Which biaxial strain in the (100) plane gives HfNb7C2N6 (Pmm2) a volume per atom of 10.991 Å³? The tolerance is 0.030 Å³. Runs with r2SCAN in VASP settle this. Only the settings -3.6, -2.4, -1.2 and 0 % are available for runs.

Run one is at -3.6 %. It gives 10.373 Å³. The value so far is too low. It is known that stretching a crystal usually gives it more volume. The next setting is chosen on the side this points to. That setting is -2.4 %. It gives 10.561 Å³.

A straight line through the two latest points reaches the target at roughly +0.3 %. The setting 0 % comes closest. The run there gives 10.983 Å³. The result matches the target of 10.991 Å³ within the tolerance. The search stops after three runs.